Crystals that contain barium with a prescribed minimum direct gap

Which of 12 crystals that contain barium reaches a minimum direct gap of 1.8 eV, within 0.1 eV? Each candidate is calculated in turn with rev-vdW-DF2 in Quantum ESPRESSO 7.5. For all candidates, the mean atomic mass is known in advance:

```
candidate                  mean atomic mass (u)
BaO (P4/nmm)                               76.7
BaGeCl4 (P4/nmm)                           58.6
BaSn2PbF8 (C2/m)                           61.2
BaSnCl4 (R-3m)                             66.3
BaGeBr4 (P4/nmm)                           88.3
BaSnPCl (R3m)                              80.6
BaIBr (P3m1)                              114.7
BaPbO2 (Pma2)                              94.1
BaPb2C2O6F2 (R-3m)                         54.6
Ba3SnI8 (P3m1)                            128.8
BaLiF3 (cubic perovskite)                  40.3
BaSnO2 (P4/nmm)                            72.0
```

Among crystals that contain barium, a higher mean atomic mass has mostly come with a smaller minimum direct gap in earlier results, which guides the selection. The first candidate is BaPb2C2O6F2, with a minimum direct gap of 4.2 eV. Since the result is too high, BaGeBr4 is taken next, with its higher mean atomic mass of 88.3 u. It gives 2.4 eV. A linear estimate from the last two results places the target near a mean atomic mass of 99.5 u. The closest remaining candidate is BaPbO2 (94.1 u), which gives 1.8 eV. The result meets the target of 1.8 eV within the tolerance, so this is the crystal sought.